We seek the strain along [010] under uniaxial stress at which SiGe2SnO8 (Pm) has a mean nearest-neighbour distance of 1.8729 Å, within 0.0010 Å. The answer comes from MACE-MPA-0 calculations in MACE. The available settings are -4.5, -3, -1.5 and 0 %. No others can be used.

A first run at 0 % gives 1.8802 Å. The value so far is too high. It is known that stretching a crystal usually moves its atoms apart. The next run therefore used -3 % and gave 1.8696 Å. By a linear estimate from the last two runs, the target lies near -2.1 %. The closest setting is -1.5 %. Its result is 1.8748 Å. Between the neighbouring settings -3 % and -1.5 %, the result passes the target of 1.8729 Å. Neither result is within the tolerance. The closest value is 1.8748 Å, from -1.5 %. A straight line between the two points meets the target at about -2.0 %.

Each run is listed in the table below, in sequence.

\begin{tabular}{lr}
\hline
strain (\%) & mean nearest-neighbour distance (Å) \\
\hline
0 & 1.8802 \\
-3 & 1.8696 \\
-1.5 & 1.8748 \\
\hline
\end{tabular}